Screening crystals that contain palladium for a target quasiparticle mass enhancement

Objective: one of 11 crystals that contain palladium with a quasiparticle mass enhancement of 1.136, to within 0.007. Method: PBEsol+DMFT in w2dynamics 1.1.5 on the bands of Quantum ESPRESSO 7.5, one candidate per run. All structures had been relaxed with r2SCAN prior to these calculations. DMFT describes the paramagnet at 600 K. The maximum instantaneous d-shell moment of the candidates, known from previous calculations, is listed below.

| candidate | max. instantaneous moment of a d shell (μB) |
|---|---|
| PdTe (rock salt) | 0.78 |
| Pd3Sn (Cu3Au type) | 0.67 |
| Pd4Mo (I4/m) | 1.90 |
| Pd3Pt (P-6m2) | 0.73 |
| Pd7W (Fm-3m) | 0.72 |
| In4NiPd (P4/mmm) | 0.95 |
| Ti2Pd3MoGe3 (Amm2) | 1.84 |
| NbPd (P4/nmm) | 1.76 |
| NiPdSi4 (P4/mmm) | 0.98 |
| AuPd (Fd-3m) | 0.64 |
| NiPdGe2 (P2_1/m) | 0.99 |

Earlier results for crystals that contain palladium show that a larger maximum instantaneous d-shell moment mostly accompanies a larger quasiparticle mass enhancement. This trend guides the choice of candidates.

The first candidate, AuPd, gives a quasiparticle mass enhancement of 1.065.

The result is too low. Next is a crystal with a larger maximum instantaneous d-shell moment: NiPdSi4, with 0.98 μB. It gives 1.037.

NiPdSi4 departs from the assumed trend, so factors other than maximum instantaneous d-shell moment also contribute. The search continues. Since the value fell short of the target, the next candidate was chosen with a larger maximum instantaneous d-shell moment. The calculation for NbPd (1.76 μB) yielded 1.132.

This is the crystal that was sought, and the search ends.